The question addressed here is the strain along [0001] under uniaxial stress needed for the minimum direct gap of MgZn2CdS4 (P3m1) to reach 1.68 eV within 0.01 eV. It is answered by PBEsol+D3(BJ) calculations run in GPAW. The structures were taken from an earlier relaxation with PBEsol. Calculations are available only at -3, -1.5, 0, +1.5 and +3 %.

A first calculation at 0 % yields 1.58 eV. Since the result is too low and its dependence on the setting is not yet known, a second run follows at -1.5 %. It yields 1.63 eV. A linear estimate from the last two runs places the target near -3.0 %. The closest setting that can be used is -3 %, and it yields 1.67 eV. With this result inside the tolerance, the search is complete.